Using VASP 6.6.1 and r2SCAN, we look for the biaxial strain in the (001) plane at which the calculated mean nearest-neighbour distance of BaTiO3 (P4mm) equals 2.1188 Å, allowing a deviation of 0.0020 Å. For this task, the runs have been set up at -1, 0, +1 and +2 % and at no other settings.

The first calculation, at 0 %, yields 2.0960 Å. Since the value is too low and stretching a crystal usually moves its atoms apart, there is no need to test settings on the other side. The next run, at +1 %, produces 2.1072 Å.

If we draw a straight line through the two most recent results, it meets the target near +2.0 %. We therefore run at +2 %, the closest setting we can use, and get 2.1187 Å. This meets the target of 2.1188 Å within the tolerance, and the search is complete.